**Band gap of ScAlBi2O6 (P4/mmm) as a function of pressure, and where it meets the target**

The task was to find, by calculation with PBE in VASP 6.6.1, the pressure at which ScAlBi2O6 (P4/mmm) has a band gap of 0.99 eV within 0.02 eV. I should say that runs are possible at 0, 4, 8 and 16 GPa and at nothing in between.

The first setting tried was 0 GPa, and it gave 0.81 eV.

Next comes 4 GPa, with a result of 0.90 eV. The reason for this choice is that the first run, at an end of the available settings, gave a value that was too low, which leaves only one side open.

A linear estimate from the last two runs gives about 8.0 GPa. The next run was therefore at 8 GPa, the nearest available setting, with a result of 0.98 eV.

That meets the target within the tolerance, so there was no need to go further. In all, the search used three runs.